### What share of Si replaced by Ge gives Si (C2/m) the lattice parameter a we want?

We want the share of Si replaced by Ge at which Si (C2/m) has a lattice parameter a of 14.078 Å, to within 0.030 Å, and we find it with r2SCAN calculations in GPAW. Runs are possible at 0, 37.5, 62.5, 75 and 100 %, and at no other settings.

A first calculation at 62.5 % yields 14.235 Å.

It is too high so far, but one run alone cannot tell us which way to move. A second run at 37.5 % gives 14.093 Å.

That is within the tolerance, so the search ends here after two runs.